## The biaxial strain in the (10-10) plane at which TaNbCN (P3m1) reaches a target minimum optical phonon frequency

At which biaxial strain in the (10-10) plane does the minimum optical phonon frequency of TaNbCN (P3m1) reach 100.8 cm⁻¹, within 0.4 cm⁻¹? PBEsol calculations in the unnamed code answer this. The set of possible settings consists of -3.6, -2.4, -1.2 and 0 % and nothing in between.

At 0 %, the first calculation yields 93.0 cm⁻¹. The first run uses the extreme setting and gives a value that is too low. Only settings on one side remain, so the search moves to -2.4 %, which gives 97.5 cm⁻¹. The linear estimate from the last two runs points to about -4.2 %. We run at -3.6 %, the closest available setting, and obtain 101.0 cm⁻¹. We accept this result, since it falls within the tolerance around the target 100.8 cm⁻¹. The search ends after three runs.